### Matching a wanted density of states near the Fermi level within crystals that contain tantalum

Which of 16 crystals that contain tantalum has a density of states near the Fermi level of 0.58 states/eV per atom, within 0.04 states/eV per atom? Candidates are calculated one at a time, using PBEsol in VASP. Known values of the volume per atom, from earlier calculations, are as follows:

| candidate | structure | volume per atom (Å³) |
|---|---|---|
| Hf2TiTaN4 | Cmmm | 10.661 |
| TaFeSn2O6 | Fm-3m | 12.499 |
| HfTa4C5 | C2/m | 11.175 |
| TiTaCu | P4/nmm | 15.152 |
| Ta2V2CrN5 | P3m1 | 9.269 |
| Mg2ScTa | Pmm2 | 20.117 |
| TaNb | P4/nmm | 17.557 |
| TaRu2Sn | Heusler | 15.765 |
| Ta3WSi2 | Fmm2 | 15.444 |
| Ta2Al3Pt | R-3m | 15.307 |
| TaNi3Si3Ge | Pm | 13.200 |
| TaW2Mo2 | C2/m | 15.898 |
| Ta2NbMoC2 | P3m1 | 13.316 |
| TaAlNi | Cmmm | 14.157 |
| TaGaSi | P3_212 | 15.240 |
| TaNbS2F4 | P4/mmm | 19.169 |

Earlier results for crystals that contain tantalum show a trend. Those with a larger volume per atom mostly have a higher density of states near the Fermi level. This guides the choice. The search starts with TaGaSi. The result is 0.39 states/eV per atom. Too low. TaW2Mo2, with a larger volume per atom of 15.898 Å³, comes next. It yields 0.44 states/eV per atom. Fitting a straight line to the last two points gives a volume per atom of about 17.740 Å³. TaNb, at 17.557 Å³, is the nearest match left. It yields 1.33 states/eV per atom. The search ends without a match. Based on the results so far and the rule that guided the search, the wanted crystal should have a volume per atom between 15.898 Å³ and 17.557 Å³. No untried candidate falls in that range. The closest result was that of TaW2Mo2, at 0.44 states/eV per atom.